**The minimum direct gap of films that contain boron and the search for a target value**

For 11 films that contain boron, a minimum direct gap of 1.27 eV is sought, within 0.10 eV. One candidate at a time is calculated, using PBE in Quantum ESPRESSO 7.5. The mean nearest-neighbour distance of each candidate is known from earlier calculations. The values are listed below.

| candidate | crystal structure | film | mean nearest-neighbour distance (Å) |
|---|---|---|---|
| AlBN2(11-20) | P3m1 | 4.3 Å | 1.58 |
| LiGeBO4(100) | I-4 | 11.4 Å | 1.58 |
| BP(11-20) | wurtzite | 4.8 Å | 1.90 |
| AlBAs2(11-20) | R3m | 9.3 Å | 2.17 |
| BN(10-10) | wurtzite | 19.9 Å | 1.54 |
| AlGa2B2P5(11-20) | R3m | 7.2 Å | 2.14 |
| Ca3BN3(110) | P4/mmm | 7.6 Å | 1.89 |
| LiBC5(010) | Amm2 | 7.6 Å | 1.50 |
| AlB3N4(11-20) | P3m1 | 5.4 Å | 1.47 |
| In2B2AsP3(11-20) | – | 7 Å, As at the surface | 2.12 |
| LiBC(11-20) | P6_3/mmc | 8.2 Å | 1.75 |

It has been found for films that contain boron that, where the mean nearest-neighbour distance is larger, the minimum direct gap is mostly smaller. This guides the search. The first candidate is AlGa2B2P5(11-20). Its minimum direct gap comes out as 1.13 eV. Too low a value is found. Next comes In2B2AsP3(11-20), whose mean nearest-neighbour distance is smaller, at 2.12 Å. The result is 0.88 eV. Against the rule of thumb, In2B2AsP3(11-20) led away from the target. Clearly, the mean nearest-neighbour distance does not decide everything. Further candidates are tried. To go up, the next choice is BP(11-20), whose mean nearest-neighbour distance of 1.90 Å is smaller. It gives 0.72 eV. The result for BP(11-20) does not follow the rule of thumb. It is further from the target. More than the mean nearest-neighbour distance must matter. The search continues. Since the value is too low, we choose LiBC(11-20), with a smaller mean nearest-neighbour distance of 1.75 Å, and obtain 1.24 eV. With this crystal, the search is complete after four runs.